**Finding the pressure that gives CsBr (CsCl type) a chosen lattice parameter a**

Calculations with r2SCAN+D3(BJ), run in VASP 6.6.1, can tell us at which pressure the lattice parameter a of CsBr (CsCl type) comes to 4.289 Å, within a tolerance of 0.020 Å. Only the following settings can be computed: 0, 2, 4 and 8 GPa.

The first run, at 4 GPa, gives 4.067 Å.

It is known that pressure usually shortens the lattice parameters. Because the result obtained so far is too low, the next run uses 2 GPa, and it yields 4.156 Å.

A linear estimate from the last two runs puts the target near -1.0 GPa. The nearest setting we can use is 0 GPa, and it yields 4.287 Å.

The target of 4.289 Å has now been reached closely enough, and the search finishes after three runs.